Mercury-doped crystals: which one has the wanted change in volume per atom

Which of 11 mercury-doped crystals has a change in volume per atom of -0.469 %, within 0.100 %? Candidates are calculated one at a time with r2SCAN using VASP 6.6.1. The table below lists the distance to the site's neighbours of each candidate. These values come from earlier calculations.

| candidate | crystal structure | defect | mean distance to neighbours (Å) |
|---|---|---|---|
| Li2GaIr | F-43m | Hg-doped, cell of 32 atoms | 2.681 |
| Al4Ag3 | R3m | Hg-doped, cell of 28 atoms | 2.902 |
| PbTe | rock salt | Hg-doped, cell of 32 atoms | 3.185 |
| AlGaInAs3 | P3m1 | Hg-doped, cell of 24 atoms | 2.628 |
| BN | zinc blende | Hg-doped, cell of 54 atoms | 1.968 |
| Ga5InN6 | P3m1 | Hg-doped, cell of 36 atoms | 2.262 |
| Sc3InN4 | P2/c | Hg-doped, cell of 32 atoms | 2.403 |
| Li2CdPb | Heusler | Hg-doped, cell of 32 atoms | 2.897 |
| ScTlS2 | P6_3/mmc | Hg-doped, cell of 32 atoms | 3.194 |
| InAgSe2 | I-42d | Hg-doped, cell of 40 atoms | 2.666 |
| InSb | zinc blende | Hg-doped, cell of 32 atoms | 2.801 |

For mercury-doped crystals, earlier data link distance to the site's neighbours and change in volume per atom in opposite directions. A larger distance to the site's neighbours mostly comes with a smaller change in volume per atom. The search follows this link.

The first candidate is Hg-doped InAgSe2. Its change in volume per atom comes out as -0.227 %. This lies above the target. Next is Hg-doped Li2GaIr, whose distance to the site's neighbours is larger, at 2.681 Å. Its result is 2.357 %. The result for Hg-doped Li2GaIr moved away from the target, against the rule of thumb. So the distance to the site's neighbours is not all that counts. The search goes on. Since the value is too high, we picked Hg-doped ScTlS2, which has a larger distance to the site's neighbours of 3.194 Å. The result is -0.435 %. This crystal meets the target. No further candidates were checked.